Goal: a volume per atom of 24.188 Å³ for Ge9Pb (Imm2), within 0.030 Å³, by choosing the strain along [100] under uniaxial stress. Method: PET-OMAD-S, run in UPET. Runs are available only at -4.5, -3, -1.5 and 0 %.

We begin at -3 %. The result is 24.018 Å³. So far the value is too low. We know that stretching a crystal usually gives it more volume. The search therefore moves to -1.5 %. The result is 24.203 Å³. That result is close enough to the target of 24.188 Å³. The search stops here.